## The volume per atom of Al2O3 (R-3c) as a function of strain along [0001] under uniaxial stress

At which strain along [0001] under uniaxial stress does the volume per atom of Al2O3 (R-3c) come to 8.48 Å³, within 0.01 Å³? We answer this with calculations using rigid-ion Morse in LAMMPS. Calculations were possible only at 0, +1.5, +3 and +4.5 %.

At 0 %, the first calculation gives 8.34 Å³.

The value so far is too low. Since stretching a crystal usually gives it more volume, the next setting should lie on the side that corrects this, so we try +3 %, which gives 8.48 Å³.

Since the result now agrees with the target within the tolerance, no further runs are needed.